### Finding the pressure that gives GaCuO2 (R-3m) a chosen lattice parameter a

For GaCuO2 (R-3m), we look for the pressure that gives a lattice parameter a of 2.949 Å, to within 0.004 Å. Each run is a PBEsol calculation in ABINIT. Only the settings 0, 2.5, 5 and 10 GPa are open to calculation, and no values in between can be tried.

At 0 GPa, the starting point, the result is 2.975 Å. So far the value is too high. Physics gives a clear hint here: pressure usually shortens the lattice parameters. Following that hint, we move to 2.5 GPa and obtain 2.955 Å. Right direction, not far enough. At 5 GPa, one step further, the result is 2.937 Å. The target of 2.949 Å lies between the results for 2.5 GPa and 5 GPa, two neighbouring settings, but neither result is within the tolerance. The closer of the two is 2.5 GPa, with 2.955 Å. A straight line between the two results reaches the target at about 3.3 GPa.